Here the candidates are 10 tin-doped crystals that contain nitrogen, and the target is a maximum gap near the Fermi level of 2.01 eV within 0.06 eV. We compute it with PBEsol in VASP for one crystal at a time.

Before starting, it helps to collect what earlier calculations tell us about the distance to the site's neighbours of each candidate:

```
candidate,crystal structure,defect,mean distance to neighbours (Å)
GaBN2,P3m1,"Sn-doped, cell of 48 atoms",2.057
Ga2B3N5,Cm,"Sn-doped, cell of 30 atoms",2.052
ScN,P6_3/mmc,"Sn-doped, cell of 32 atoms",2.173
GaNO4,I-4,"Sn-doped, cell of 24 atoms",2.171
ScAlGaN3,I4mm,"Sn-doped, −2% biaxial strain in the (001) plane, cell of 30 atoms",2.185
AlGa2N3,I-4m2,"Sn-doped, cell of 30 atoms",2.097
Sc5In2N7,Immm,"Sn-doped, cell of 28 atoms",2.231
Y2InN3,I4/mmm,"Sn-doped, cell of 30 atoms",2.351
Al2GaN3,Cm,"Sn-doped, cell of 36 atoms",2.130
Al2Ga3N5,Cm,"Sn-doped, cell of 30 atoms",2.095
```

What we know from tin-doped crystals that contain nitrogen is that a larger distance to the site's neighbours tends to come with a smaller maximum gap near the Fermi level. The choice of candidates follows from this.

The first calculation, for Sn-doped AlGa2N3, gives 1.87 eV. As the value falls short of the target, the next candidate is chosen with a smaller distance to the site's neighbours. This is Sn-doped Al2Ga3N5 (2.095 Å), which yields 1.99 eV. That makes it the crystal we set out to find.